Problem: at which biaxial strain in the (110) plane does the mean nearest-neighbour distance of WC (rock salt) reach 2.1621 Å, within 0.0020 Å? We answer this with calculations using PBEsol in the unnamed code. Runs are possible only at the settings -1.5, -1, -0.5 and 0 %.

A first calculation at 0 % yields 2.1726 Å.

The value so far is too high. We know that stretching a crystal usually moves its atoms apart. This tells us which side to search. The next setting is -1 %, and it gives 2.1509 Å.

We draw a straight line through the last two results. It meets the target near -0.48 %. We run at -0.5 %, the closest setting, and get 2.1618 Å.

This is within the tolerance. The search ends here.

The table below lists all runs described above. They appear in the order in which they were made.

```
strain (%)  mean nearest-neighbour distance (Å)
0                                        2.1726
-1                                       2.1509
-0.5                                     2.1618
```